Strain along [0001] under uniaxial stress as a control on the minimum optical phonon frequency of Al2O3 (R3m)

We sought the strain along [0001] under uniaxial stress at which the minimum optical phonon frequency of Al2O3 (R3m) reached 166.3 cm⁻¹ to within 4.0 cm⁻¹, using rigid-ion Morse calculations in LAMMPS 22 Jul 2025. The available runs covered -2.4, -1.2, 0, +1.2 and +2.4 % and no other settings.

The search began at 0 %, with a result of 200.6 cm⁻¹. Too high, with no direction known from one run: the next run was at +2.4 % and gave 136.5 cm⁻¹.

From a straight line through the last two points, the target lay at about +1.3 %. The run at +1.2 %, the nearest setting, gave 164.7 cm⁻¹. The value was within the tolerance, which ended the search.